Which of the 12 crystals that contain palladium reaches an elastic constant C11 of 161 GPa, within 8 GPa? To answer this, MACE-MPA-0 calculations in MACE are run for one candidate at a time.

For each candidate, the mean nearest-neighbour distance is already known from earlier calculations:

```
candidate           mean nearest-neighbour distance (Å)
FeCo2Ni4Pd (P-4m2)                               2.5094
AlPd2Si2 (P-3m1)                                 2.4563
FePd6Pt (P4/mmm)                                 2.7344
ZnCo3Ni3Pd (P4mm)                                2.5078
PdMoGe (P4/nmm)                                  2.5240
Al2Pd (P-62m)                                    2.6113
In3Pd8Bi (P-6m2)                                 2.7268
LiMgPdSn (F-43m)                                 2.8192
Au3Pd3Sn2 (P-6m2)                                2.9031
Cu3AgPd2Sn2 (R3m)                                2.6681
BaPd2SbP (P4mm)                                  2.7222
NiPdRu2Si2 (P-6m2)                               2.4245
```

The choice draws on earlier results for crystals that contain palladium: those with a larger mean nearest-neighbour distance mostly show a lower elastic constant C11.

A first calculation, for ZnCo3Ni3Pd, yields an elastic constant C11 of 321 GPa. With the result too high, LiMgPdSn is chosen for its larger mean nearest-neighbour distance of 2.8192 Å. It yields 91 GPa. The last two results, joined by a straight line, point to a mean nearest-neighbour distance near 2.7244 Å. Next is BaPd2SbP, whose mean nearest-neighbour distance of 2.7222 Å is closest, and it gives 109 GPa. Too low. Next comes Al2Pd, whose mean nearest-neighbour distance is smaller, at 2.6113 Å, and its result is 225 GPa. From a linear estimate through the last two results, the target lies near a mean nearest-neighbour distance of 2.6725 Å. The closest remaining candidate is Cu3AgPd2Sn2, at 2.6681 Å, which gives 160 GPa. Here the search stops, since this crystal meets the target within the tolerance.